We search among 14 crystals that contain selenium for a crystal with an effective electron mass of 0.08 mₑ, within 0.02 mₑ. We calculate the effective electron mass for one candidate at a time with PBE+D3(BJ) in VASP. Earlier calculations provide the minimum direct gap of each candidate, listed in the following table.

```
candidate,structure,minimum direct gap (eV)
PtSn3Se3S5,Pm,0.68
Ga6In2Te3Se5,P3m1,0.33
As4Se3SI4,Pm,1.17
LuAgTeSe,R3m,1.76
ZrSn4Se2S8,P3m1,1.02
Hg3SeS2,C2,0.89
ZnSnTeSe,R3m,0.74
ZrHf3Se2S6,Pm,0.66
In4Se3S,Pm,0.38
Bi2Sb2Te2SeS3,Pm,0.77
AlGaSeS,P3m1,1.68
HfSn3Se6S2,P3m1,0.89
Bi2Sb2Te2Se3S,Pm,0.56
SnSeS,Pmn2_1,0.65
```

We select candidates using earlier results for crystals that contain selenium, in which a larger minimum direct gap mostly accompanies a larger effective electron mass. Our first calculation, for ZrSn4Se2S8, gives 0.58 mₑ. Since the result is too high, the next candidate has a smaller minimum direct gap. Ga6In2Te3Se5 (0.33 eV) gives 0.07 mₑ. This makes it the crystal sought, and the search stops here.